# Screening crystals that contain ruthenium for a target density of states near the Fermi level

Among 12 crystals that contain ruthenium, we look for one with a density of states near the Fermi level within 0.04 states/eV per atom of 1.31 states/eV per atom. Calculations with PBEsol in the unnamed plane-wave code are run for one candidate at a time.

Each candidate's mean atomic mass is already available, as the table shows.

```
candidate	structure	mean atomic mass (u)
NiRu	P3m1	79.88
Ba2ZrRuO6	Fm-3m	56.29
RhRu	P-3m1	101.99
SrZnRuO4	I4mm	45.44
Ga3RuC4	Immm	44.79
BaCaAlRuO6	F-43m	40.15
RuPbO3	cubic perovskite	71.25
NbRu	P4/mmm	96.99
SrRuS3	Imma	56.97
CoNi2Ru	C2/m	69.35
Ba2SrRuO6	R-3	55.93
Al3Ni2Ru	P-3m1	49.90
```

The choice is guided by earlier results for crystals that contain ruthenium, in which a higher mean atomic mass mostly comes with a higher density of states near the Fermi level. We begin with SrZnRuO4. Its density of states near the Fermi level comes out as 0.46 states/eV per atom. The result is below the target. We therefore turn to a crystal with a higher mean atomic mass, namely NiRu (79.88 u), and obtain 1.30 states/eV per atom. Its value matches the target of 1.31 states/eV per atom within the tolerance, and the search stops after two runs.